To see where the lattice parameter a of Ni (fcc) comes to 3.5342 Å within 0.0300 Å, I varied the share of Ni replaced by Ru and calculated each case with PBEsol in VASP. Runs are possible only at 0, 50, 75 and 100 %.

The first calculation was at 75 %. It came out at 3.7016 Å. The value was above the target. Since a single run doesn't show the direction, I made a second one at 50 %, which gave 3.6250 Å. Following a straight line through the last two results, I expected the target near 20 %. So I tried 0 %, the nearest setting, and got 3.4621 Å. I could not find a setting within the tolerance. The target, 3.5342 Å, lies between what I got for 0 % and for 50 %, which are next to each other in the list. 0 % is closer, with 3.4621 Å, and linear interpolation suggests the target would be reached near 22 %.

Here is the full list of runs, in the order I ran them.

```
share replaced (%)   a (Å)
75                  3.7016
50                  3.6250
0                   3.4621
```